# Finding the share of Sb replaced by Bi that gives Ge2Sb2Te5 (Cm) a target density

The question here is at which share of Sb replaced by Bi the density of Ge2Sb2Te5 (Cm) reaches 6.15 g/cm³, within 0.03 g/cm³, and we answer it with PBE calculations in CP2K. Runs are only possible at the following settings: 0, 25, 50, 75 and 100 %.

The first run, at 100 %, gives 6.46 g/cm³. The first run used the setting at the very end of the range, and its result came out too high. That leaves only the settings on one side of it, so the next run used 50 %, which gave 6.13 g/cm³. With that, the result sits within the tolerance of the target, and the search closes after two runs. Interpolated between the runs, the setting for exactly 6.15 g/cm³ comes out at about 53.0 %.